Finding the biaxial strain in the (001) plane at which W3MoTe4Se4 (Pm) reaches a target strain normal to the plane

The strain normal to the plane of W3MoTe4Se4 (Pm) is to be brought to -3.668 %, within 0.300 %, by choosing the biaxial strain in the (001) plane. The calculations use VASP with r2SCAN+D3(BJ). Calculations can be done at -3, -1.5, +1.5 and +3 % and at no other setting.

The first run, at +1.5 %, gives -1.566 %. It is known that a crystal that is stretched in a plane usually gets thinner across it. With the current value too high, the search continues at +3 %, which yields -3.470 %. This is within the tolerance, and the search ends.